Ga2In3Sb5 (R3m): mean nearest-neighbour distance controlled by biaxial strain in the (0001) plane

The mean nearest-neighbour distance of Ga2In3Sb5 (R3m) is to be brought to 2.742 Å, within 0.002 Å, by varying the biaxial strain in the (0001) plane. Each run is a MACE-MPA-0 calculation in MACE 0.3.16. Runs are possible only at the following settings: -1.5, -0.75, 0, +0.75 and +1.5 %.

Starting at 0 %, the result is 2.759 Å. The result so far is too high. As stretching a crystal usually moves its atoms apart, the search moves to -0.75 %, which yields 2.750 Å. A linear estimate from the last two runs gives about -1.42 %. The next run uses the nearest setting, -1.5 %, and gives 2.742 Å. That is within the tolerance. The search stops here, after three runs.